Locating a target band gap among crystals that contain sodium

This search covers 8 crystals that contain sodium, and the aim is a band gap of 1.5 eV within 0.1 eV. Candidates are calculated one by one with vdW-DF2 in SIESTA.

Earlier calculations give the volume per atom of each candidate, as listed below.

\begin{tabular}{lrr}
\hline
candidate & structure & volume per atom (Å³) \\
\hline
NaHg2 & P6/mmm & 26.523 \\
K5NaS3 & P-62m & 33.311 \\
NaNbO3 & R3c & 12.826 \\
K5NaTe3 & P-62m & 43.805 \\
NaCl & rock salt & 23.121 \\
NaIO2F2 & Cmcm & 16.198 \\
NaICl2O2 & Cmcm & 21.989 \\
NaCNO & R3m & 14.347 \\
\hline
\end{tabular}

Guiding the choice is a trend seen in earlier results for crystals that contain sodium, where a larger volume per atom mostly goes with a smaller band gap.

A first calculation, for NaCNO, yields a band gap of 4.2 eV.

This is too high, so a crystal with a larger volume per atom is next: K5NaS3, with 33.311 Å³. It gives 1.1 eV.

This is too low, so a crystal with a smaller volume per atom is next: NaHg2, with 26.523 Å³. It gives 0.0 eV.

With NaHg2, the result moves away from the target, so the volume per atom cannot be all that matters. The search proceeds. With the result too low, NaICl2O2 is chosen for its smaller volume per atom of 21.989 Å³. It yields 1.5 eV.

Here the search stops, since this crystal meets the target within the tolerance.